The question is which thickness of a film with (0001) faces brings the mean nearest-neighbour distance of LiNbO3 (R-3) to 1.9051 Å, within 0.0010 Å. It is answered with LDA in VASP. The data set covers 4.6, 9.2, 13.9 and 18.5 Å and no other settings.

We start at 13.9 Å. This gives 1.9113 Å. This is too high. One run does not show which way to go, so a second run is made at 4.6 Å. It gives 1.8899 Å. The target lies between the results at 4.6 Å and 13.9 Å. So the next run is at 9.2 Å, between them. It gives 1.9044 Å. The target is met within the tolerance. The search ends after three runs.